Which of 10 iodine-doped crystals that contain tellurium has a substitution energy of 0.30 eV, within 0.03 eV? We calculate the substitution energy for one candidate at a time, using r2SCAN in the unnamed code. Earlier calculations provide a useful starting point. The table lists the distance to the site's neighbours of every candidate.

```
candidate,crystal structure,defect,mean distance to neighbours (Å)
HgTe,P3_221,"I-doped, cell of 24 atoms",2.992
PdTe,NiAs type,"I-doped, cell of 32 atoms",2.934
Hf5Te4,I4/m,"I-doped, cell of 27 atoms",2.979
Bi3SbTe3Se3,–,"I-doped, sheet, cell of 20 atoms",3.266
CdHg2Te3,P3m1,"I-doped, cell of 24 atoms",3.191
Cd5Te2SeS2,R3m,"I-doped, cell of 30 atoms",3.081
NaSc2AgTe4,P4/mmm,"I-doped, cell of 32 atoms",3.149
Sb4Te4SeS,P1,"I-doped, cell of 30 atoms",3.324
Pt3Te4,R-3m,"I-doped, cell of 28 atoms",2.808
Te,P3_221,"I-doped, cell of 27 atoms",3.316
```

Earlier results for iodine-doped crystals that contain tellurium show that those with a larger distance to the site's neighbours mostly have a lower substitution energy. We use this to guide the choice.

First in line is I-doped Hf5Te4. The calculated substitution energy is 1.06 eV. Too high. To bring the value down, we move to a larger distance to the site's neighbours. The next candidate is I-doped Sb4Te4SeS with 3.324 Å, and it gives 0.10 eV. A straight line through the last two results puts the target at a distance to the site's neighbours of about 3.252 Å. Of the crystals left, I-doped Bi3SbTe3Se3 comes nearest, with 3.266 Å. It gives 0.43 eV. From the last two points, a straight line gives a distance to the site's neighbours of about 3.289 Å for the target. We pick I-doped Te, whose distance to the site's neighbours of 3.316 Å is nearest, and obtain 0.29 eV. That is close enough to 0.30 eV, and the search ends with this crystal.